## Selecting from films with (100) faces by ionisation energy

One candidate at a time, the ionisation energy of 16 films with (100) faces is calculated with r2SCAN in VASP until one lies within 0.20 eV of 5.92 eV.

From earlier calculations, the band gaps of the candidates are as follows.

| candidate | crystal structure | film | band gap (eV) |
|---|---|---|---|
| CsAuO(100) | Cmcm | 5.8 Å | 1.86 |
| GaIn2SbAs2(100) | Imm2 | 6.5 Å | 0.63 |
| Cd5Se2S3(100) | I-4m2 | 6.3 Å | 1.93 |
| In3As2P(100) | Imm2 | 8.5 Å | 1.31 |
| Al2Ga3As5(100) | I-4m2 | 4.0 Å | 2.04 |
| SnSiO4(100) | P-42_1m | 4.5 Å | 3.37 |
| GaAlAs2(100) | Pmn2_1 | 8.1 Å | 1.41 |
| ZrHfTi2O8(100) | Imm2 | 10.1 Å | 2.11 |
| Cd3Se2S(100) | I-4m2 | 6.5 Å | 1.90 |
| InHO2(100) | Pmn2_1 | 8.3 Å | 2.01 |
| Al2Ga3Sb5(100) | Imm2 | 6.5 Å | 0.26 |
| CsRbO2(100) | Imm2 | 10.5 Å | 1.40 |
| Cd5Te4Se(100) | I-4m2 | 6.8 Å | 1.68 |
| Cs2S3(100) | Cmc2_1 | 7.6 Å | 2.06 |
| Si2Ge3Sn(100) | I-4m2 | 8.1 Å, H-capped | 1.07 |
| NbVO4(100) | P-42_1m | 9.4 Å | 0.55 |

For films with (100) faces, earlier results point to a link: a larger band gap usually comes with a higher ionisation energy. The search uses this as a guide. The search opens with ZrHfTi2O8(100), which gives 7.41 eV. Too high. Next comes GaAlAs2(100), whose band gap is smaller, at 1.41 eV, and its result is 5.45 eV. Linear estimation from the last two results suggests a band gap of about 1.58 eV. With 1.68 eV, Cd5Te4Se(100) is the nearest candidate left. It yields 5.51 eV. Too low. Next comes Cd3Se2S(100), whose band gap is larger, at 1.90 eV, and its result is 5.91 eV. Its value matches the target of 5.92 eV within the tolerance, so the search ends here.